Among 16 crystals of two elements, we look for one whose entropy at 298 K comes to 34.68 J/(K·mol of atoms), allowing 0.90 J/(K·mol of atoms) either way. We calculate the entropy at 298 K with PET-OMAD-S in UPET 0.3.1, one crystal at a time.

For each candidate, the mean nearest-neighbour distance is already known from earlier calculations. The table that follows lists them.

| candidate | structure | mean nearest-neighbour distance (Å) |
|---|---|---|
| YPt3 | Cu3Au type | 2.8709 |
| Na2S | antifluorite | 2.8177 |
| YTe | WC type | 3.0707 |
| Nb3Ir | Pm-3n | 2.6325 |
| BaH2 | fluorite | 2.7010 |
| AgAu | P4/mmm | 2.8514 |
| BaAl4 | I4/mmm | 2.8365 |
| LiCl | rock salt | 2.5320 |
| PdPt | P4/mmm | 2.7477 |
| BaO | P6_3/mmc | 2.5966 |
| InAu2 | I4/mmm | 2.8101 |
| HfIr3 | Cu3Au type | 2.7729 |
| HfMo2 | cubic Laves | 2.8026 |
| BaTe | rock salt | 3.4723 |
| GaP | wurtzite | 2.3519 |
| ZnTe | wurtzite | 2.6292 |

Among crystals of two elements, a larger mean nearest-neighbour distance mostly goes together with a higher entropy at 298 K, as earlier results show. This gives us a useful hint for choosing the next candidate. First we take YTe, for which the entropy at 298 K is 39.83 J/(K·mol of atoms). To bring the value down, a crystal with a smaller mean nearest-neighbour distance is needed. AgAu, with a mean nearest-neighbour distance of 2.8514 Å, gives 44.18 J/(K·mol of atoms). The result for AgAu moved away from the target, against the rule of thumb. So the mean nearest-neighbour distance is not all that matters here. We continue the search. Since the value exceeds the target, the next candidate should have a smaller mean nearest-neighbour distance. The calculation for BaO, whose mean nearest-neighbour distance is 2.5966 Å, gives 34.64 J/(K·mol of atoms). We can stop here: this crystal meets the target of 34.68 J/(K·mol of atoms).